Which of the films that contain silicon has the wanted ionisation energy

I was looking for one among 17 films that contain silicon with an ionisation energy of 8.5 eV, to within 0.1 eV. Each candidate was calculated in turn in SIESTA using LDA. The structures were not relaxed in these runs, as that had already been done with PBEsol. I started from the band gap values that earlier calculations had produced for the candidates:

```
candidate,crystal structure,film,band gap (eV)
HfSiC2(11-20),R3m,6.6 Å,0.76
Si2Ge(11-20),P-3m1,"7.8 Å, H-capped",1.15
SiGeN2O(010),Cc,5.6 Å,2.06
SiGe(001),C2/c,"5.6 Å, H-capped",2.13
SiO2(110),C222_1,8.7 Å,5.24
SiSn(010),Amm2,"16.9 Å, H-capped",0.72
Si3N4(0001),P6_3/m,5.8 Å,2.27
Si3SnC4(11-20),P3m1,6.4 Å,0.70
Mg2SiSnN4(100),I-4,11.8 Å,0.20
Si3Sn(11-20),P3m1,"6.0 Å, H-capped",2.00
Mg3BeSi2(111),–,"15 Å, Be at the surface",0.24
Al4SiO8(001),C2/m,7.4 Å,2.31
SiGe5C6(10-10),P31m,9.5 Å,0.40
Ca2Si2As3Br3(010),Cm,8.2 Å,1.12
Mg2HgSi3N6(110),–,"10 Å, Hg at the surface",2.25
TiSiC2(11-20),R3m,6.3 Å,0.70
Si3Ge2Sn(11-20),P3m1,"8.1 Å, H-capped",1.18
```

Among films that contain silicon, earlier results showed band gap and ionisation energy mostly rising together: a larger band gap usually meant a higher ionisation energy. This guided the choice.

My first pick was Si2Ge(11-20), with a result of 4.7 eV. The result fell short, so the next pick was SiO2(110), which has a larger band gap (5.24 eV). That gave 8.6 eV. That was within the tolerance of the target, so this crystal was the one I was looking for.